Searching crystals of four elements for a target band gap

We look for a crystal among 10 crystals of four elements whose band gap is 1.78 eV, to within 0.07 eV. Candidates are calculated one by one with RPBE in GPAW 26.7.0.

The mean atomic mass of each candidate is already known and is listed below.

| candidate | mean atomic mass (u) |
|---|---|
| K2TaNbO6 (Fm-3m) | 44.80 |
| Li2TaNbO6 (R3) | 38.37 |
| AuPd3SnBi (P3m1) | 140.65 |
| Ca3Hf3Al2C2 (P-4m2) | 73.37 |
| LaScAl2O6 (Fm-3m) | 33.38 |
| ZnCd2SeS2 (P3m1) | 72.22 |
| Hg3TeSeS (P3m1) | 140.07 |
| AlGaCu2O4 (P-3m1) | 35.97 |
| MgSnTeSe (P3m1) | 87.40 |
| InAuPd3Sn (P3m1) | 124.96 |

We rely on a trend seen in earlier results for crystals of four elements. Those with a higher mean atomic mass mostly have a smaller band gap.

The search begins with AlGaCu2O4, and the result is 1.02 eV. The value lies below the target. The next candidate, LaScAl2O6, has a lower mean atomic mass of 33.38 u and yields 1.74 eV. That matches the target of 1.78 eV, so this crystal is the one sought.